### A search over crystals of space group I-4m2 that contain antimony for a target mean nearest-neighbour distance

Here is the question. Which of these 11 crystals of space group I-4m2 that contain antimony has a mean nearest-neighbour distance of 2.785 Å, within 0.020 Å? We calculate the mean nearest-neighbour distance one candidate at a time, with PET-OMAD-S in UPET 0.3.1. We do know the mean atomic mass of every candidate. The table lists it:

| candidate | mean atomic mass (u) |
|---|---|
| GaIn2SbAs2 | 95.2 |
| Al2Ga3Sb5 | 87.2 |
| SnSb2Te4 | 124.7 |
| Al2GaSb3 | 81.5 |
| PbSb2Te4 | 137.3 |
| InSb | 118.3 |
| Al2InSbP2 | 58.7 |
| GeSb2Te4 | 118.1 |
| Ga3SbAs2 | 80.1 |
| AlIn2Sb2As | 95.8 |
| AlB2SbP2 | 38.7 |

Earlier results give us a hint for crystals of space group I-4m2 that contain antimony. Those with a higher mean atomic mass mostly have a larger mean nearest-neighbour distance as well. We let this guide the choice. First up is Al2InSbP2, which gives 2.469 Å. That is too low. So we want a crystal whose mean atomic mass is higher. We take GaIn2SbAs2, with a mean atomic mass of 95.2 u. It gives 2.600 Å. The result is too low, so the next mean atomic mass should be higher. GeSb2Te4 has 118.1 u. It gives 2.959 Å. Draw a straight line through the last two results. It puts the target at a mean atomic mass of about 107.0 u. Of the crystals left, AlIn2Sb2As comes nearest, at 95.8 u. It gives 2.665 Å. Let me write down the range: 95.8 u to 118.1 u. That is where the mean atomic mass of the crystal we want should fall, given the rule and the results so far. Next to it go the untried candidates. None of them fits inside the range. The search closes after four runs, with AlIn2Sb2As nearest at 2.665 Å.